This search goes through 11 crystals of space group P-4m2 to find one with a minimum direct gap of 1.342 eV within 0.070 eV. The calculations use LDA in Elk 10.4.9, one crystal at a time. These calculations start from structures that had previously been relaxed with r2SCAN. Known values of the mean atomic mass for the candidates are collected in this table.

| candidate | mean atomic mass (u) |
|---|---|
| GaBN2 | 27.1 |
| Cd2TeSe | 107.8 |
| Al2AsP | 40.0 |
| LaNbO4 | 49.3 |
| GaAlP2 | 39.7 |
| NbAlO4 | 30.6 |
| YGaN2 | 46.7 |
| ZnCdSe2 | 83.9 |
| Si3Ge | 39.2 |
| GaBAs2 | 57.6 |
| LuNbO4 | 55.3 |

Among crystals of space group P-4m2, a higher mean atomic mass has mostly gone together with a smaller minimum direct gap in earlier results. The search uses this as a guide.

1. A first calculation, for GaBN2, yields 3.526 eV.
2. This is too high, so a crystal with a higher mean atomic mass is next: ZnCdSe2, whose mean atomic mass is 83.9 u. It gives 0.517 eV.
3. Since the value is too low, the next candidate is GaBAs2, with a lower mean atomic mass of 57.6 u. Its result is 0.631 eV.
4. That is below the target, so we choose Al2AsP, whose mean atomic mass of 40.0 u is lower. It gives 1.366 eV.

This crystal is the one sought, and the search ends with four runs in total.